The question is which share of P replaced by N gives Al3Ga2InP6 (Cm) a density of 4.348 g/cm³, to within 0.080 g/cm³. I answered it with PET-MAD-S 1.6 calculations in UPET. Runs are only available at 0, 16.7, 66.7, 83.3 and 100 %.

Starting at 16.7 %: 3.611 g/cm³. Too low. With one point the direction is unclear, so a second run at 0 % gives 3.393 g/cm³. The last two runs, joined by a straight line, put the target near 73 %. The closest available, 66.7 %, gives 4.366 g/cm³. 66.7 % does it, with 4.366 g/cm³ against the target of 4.348 g/cm³. Total: three runs.